Which of 13 crystals of three elements has an effective hole mass of 0.241 mₑ, within 0.040 mₑ? We calculate the effective hole mass one candidate at a time with WC in Elk. Structural relaxation was done separately, with PBE.

The table below lists the band gap for each candidate, as known from earlier calculations.

<table>
<tr><th>candidate</th><th>structure</th><th>band gap (eV)</th></tr>
<tr><td>K3SI</td><td>R3</td><td>1.8</td></tr>
<tr><td>Sc2GaN3</td><td>P-3m1</td><td>0.8</td></tr>
<tr><td>LiInTe2</td><td>P-4m2</td><td>0.7</td></tr>
<tr><td>Na4BrCl3</td><td>I4/mmm</td><td>4.6</td></tr>
<tr><td>Zn2TeSe</td><td>P3m1</td><td>0.3</td></tr>
<tr><td>Li3SI</td><td>R3</td><td>3.4</td></tr>
<tr><td>NaLiS</td><td>half-Heusler</td><td>2.9</td></tr>
<tr><td>Al4AsP3</td><td>P-43m</td><td>1.2</td></tr>
<tr><td>YAlO3</td><td>cubic perovskite</td><td>2.8</td></tr>
<tr><td>ScInN2</td><td>R-3m</td><td>1.8</td></tr>
<tr><td>Sc2InN3</td><td>P-3m1</td><td>1.0</td></tr>
<tr><td>Al4As3P</td><td>P-43m</td><td>1.3</td></tr>
<tr><td>Al2CS</td><td>R3m</td><td>0.8</td></tr>
</table>

Earlier results for crystals of three elements show that those with a larger band gap mostly have a larger effective hole mass. This guides the choice of candidates.

First up is ScInN2: 0.414 mₑ. Too high. Moving to a smaller band gap, we try Al4As3P (1.3 eV) and get 0.244 mₑ. With this result, the crystal that was looked for is found after two runs.